This search examines 11 crystals of space group P3m1 for a maximum zone-centre phonon frequency without LO shift of 664 cm⁻¹, with a tolerance of 20 cm⁻¹. Each candidate is calculated individually with PET-OMAD-S+D3(BJ), using UPET.

The mean atomic mass of each candidate is already known and is listed below.

```
candidate  mean atomic mass (u)
Si4SnC5                   29.11
MgZn2S3                   41.87
ScGaAs2                   66.13
GaInN2                    53.14
Zn2IN                     67.92
Al2SbAs                   62.66
Ga2InSb3                 103.26
AlGeP                     43.53
GaInSb2                  107.02
Ga2InAs3                  79.84
Ga2InP3                   57.86
```

Since earlier results for crystals of space group P3m1 show a lower maximum zone-centre phonon frequency without LO shift mostly where the mean atomic mass is higher, the candidates are chosen with this in view.

1. For Ga2InSb3, the first candidate, the maximum zone-centre phonon frequency without LO shift comes out as 217 cm⁻¹.
2. The value is below the target. A lower mean atomic mass is therefore sought, and GaInN2 (53.14 u) is calculated next, giving 658 cm⁻¹.

The search among the crystals is therefore complete, with this crystal meeting the target of 664 cm⁻¹.